# Biaxial strain in the (001) plane and the mean nearest-neighbour distance of NbMnAlCo (F-43m)

At which biaxial strain in the (001) plane does the mean nearest-neighbour distance of NbMnAlCo (F-43m) reach 2.576 Å, within 0.001 Å? Calculations with MACE-MPA-0 in MACE answer this. We can compute results at -1.5, -1, -0.5 and 0 %, and at no other setting.

We start at 0 %. The result is 2.585 Å. The value so far is too high. It is known that stretching a crystal usually moves its atoms apart. The next run therefore used −0.5 % and gave 2.580 Å. A straight line through the last two runs reaches the target at about −0.90 %. The nearest available setting is −1 %. It gives 2.576 Å. The value falls within the tolerance. The search took three runs in all.